### Search for a target formation energy among crystals of four elements

Which of 12 crystals of four elements has a formation energy of −1.6697 eV/atom, within 0.1000 eV/atom? The formation energy is calculated for one candidate at a time with PBEsol in VASP 6.6.1.

Earlier calculations give the following mean nearest-neighbour distances for the candidates.

| candidate | structure | mean nearest-neighbour distance (Å) |
|---|---|---|
| SrCaFe2O4 | P4/mmm | 2.06 |
| ZrRuPb2O6 | I4/m | 2.12 |
| Sc6AlInN8 | C2/m | 2.17 |
| ZrHf2TiO8 | Cmmm | 2.02 |
| CaMnFeP2 | I-4m2 | 2.36 |
| GaBSbN | R3m | 1.85 |
| In4CdAs4S | R3m | 2.59 |
| BaSrZnAs2 | P3m1 | 2.86 |
| LaLuSi2O7 | C2 | 1.75 |
| KNaZrN2 | P-4m2 | 2.33 |
| TiPbTeO2 | P4mm | 2.21 |
| MgAlGaO4 | Cm | 1.90 |

The choice is guided by earlier results for crystals of four elements, in which the formation energy is mostly higher where the mean nearest-neighbour distance is larger.

The first calculation, of ZrRuPb2O6, yields −1.8195 eV/atom. Since the value is too low, TiPbTeO2 follows, with its larger mean nearest-neighbour distance of 2.21 Å. The result is −1.6776 eV/atom. This crystal meets the criterion, and the search concludes after two runs.